**Finding the biaxial strain in the (0001) plane that gives ZrSnO4 (P-3m1) a chosen density**

Suppose we want the density of ZrSnO4 (P-3m1) to be 5.48 g/cm³, within 0.01 g/cm³. At which biaxial strain in the (0001) plane does this happen? We find out through calculations with PBE+D3(BJ), run in GPAW 26.7.0. Only -1.5, -0.75, 0, +0.75 and +1.5 % are available as settings for the runs, and any answer must be chosen from among them.

At -0.75 %, the starting point of the search, the result is 5.55 g/cm³.

Because the current value is too high, we need to push it the other way. Here a basic physical fact helps: stretching a crystal usually lowers its density. Following it, we choose +0.75 % and obtain 5.43 g/cm³.

If we draw a straight line through the two most recent results, it meets the target near +0.12 %. We therefore run at 0 %, the closest available setting, and get 5.49 g/cm³.

That result is close enough to the target, 5.48 g/cm³, and the search ends after three runs.

The following table sums up each run discussed so far, starting with the earliest.

<table>
<tr><th>strain (%)</th><th>density (g/cm³)</th></tr>
<tr><td>-0.75</td><td>5.55</td></tr>
<tr><td>0.75</td><td>5.43</td></tr>
<tr><td>0</td><td>5.49</td></tr>
</table>